**A wanted Debye temperature within a set of crystals that contain antimony**

The task is to find, among 10 crystals that contain antimony, one whose Debye temperature is 372 K to within 6 K. Each candidate is calculated in turn with PBEsol in VASP.

From earlier calculations we already know the mean nearest-neighbour distance of every candidate. These values are collected in the following table.

```
candidate	structure	mean nearest-neighbour distance (Å)
In2CuSbS2	I-4m2	2.477
Al4Sb2AsP	Cm	2.477
Al4SbAs2P	Pmm2	2.466
Al2Ga4Sb3As3	P3m1	2.515
Al4Sb3P	Amm2	2.528
AlGa2InSb4	Pmm2	2.680
GaB2SbAs2	I-4m2	2.213
LuY3Ni4Sb4	P-43m	2.700
KNa2Sb	Heusler	3.328
LuPdSb	half-Heusler	2.787
```

Among crystals that contain antimony, a larger mean nearest-neighbour distance has mostly gone with a lower Debye temperature in earlier results. This tells us where to look first.

We begin with Al4Sb3P, which gives 315 K. To bring the result up, we pick a crystal with a smaller mean nearest-neighbour distance, namely GaB2SbAs2 at 2.213 Å. The calculation gives 452 K. From the last two results, a straight line suggests a mean nearest-neighbour distance of roughly 2.397 Å. Among the candidates still open, Al4SbAs2P is closest with 2.466 Å. It gives 371 K. So this crystal fits the target within the tolerance, and we stop here.